Among 11 crystals that contain oxygen, the search is for a crystal with a density of 6.81 g/cm³, allowing 0.08 g/cm³. Each candidate's density is computed in turn with HSE12s in the unnamed code.

For each candidate, the mean atomic mass is available in advance, as shown here.

| candidate | mean atomic mass (u) |
|---|---|
| SnO2 (rutile) | 50.2 |
| Al4CN2O (I-42m) | 20.5 |
| Ga4CN2O (I-42m) | 41.9 |
| Sr2Ti2O5 (P4/mmm) | 39.0 |
| CaYFe2O5 (P4/mmm) | 35.6 |
| Sr2CaRuO6 (I4/m) | 41.2 |
| TiSnO4 (I4_1md) | 38.4 |
| SrCu2O3 (Cmmm) | 43.8 |
| SrYFe2O5 (P4/mmm) | 40.9 |
| In4CN2O (I-42m) | 64.4 |
| TiSn3O8 (Immm) | 44.3 |

Among crystals that contain oxygen, previous calculations indicate that a higher mean atomic mass usually goes with a higher density. This trend informs which candidate to examine next.

The first candidate is Sr2CaRuO6, whose density comes out as 5.15 g/cm³. Too low, then. Moving to a higher mean atomic mass leads to In4CN2O (64.4 u), for which the calculation returns 6.81 g/cm³. With this value close to 6.81 g/cm³, the search has found its crystal after two runs.